Search over shear strain between [010] and [100] for FeCoNiPt (Pmmm). Goal: mean nearest-neighbour distance 2.5260 Å ± 0.0040 Å. Each run uses SevenNet-l3i5 in SevenNet. The available settings are limited to 0, +1.5, +3 and +4.5 %.

The first run, at 0 %, gives 2.5522 Å. Run one sat at the edge of the available settings and came out too high. With one side left to search, +3 % is next. Result: 2.5139 Å. The last two runs, joined by a straight line, put the target near +2.1 %. The run at +1.5 %, the closest setting available, gives 2.5331 Å. No setting meets the tolerance. The target 2.5260 Å lies between the results of the neighbouring settings +1.5 % and +3 %, but neither is close enough. The closest is +1.5 %, at 2.5331 Å. Linear interpolation between the two reaches the target at about +2.1 %.

The table gives every run in chronological order.

| strain (%) | mean nearest-neighbour distance (Å) |
|---|---|
| 0 | 2.5522 |
| 3 | 2.5139 |
| 1.5 | 2.5331 |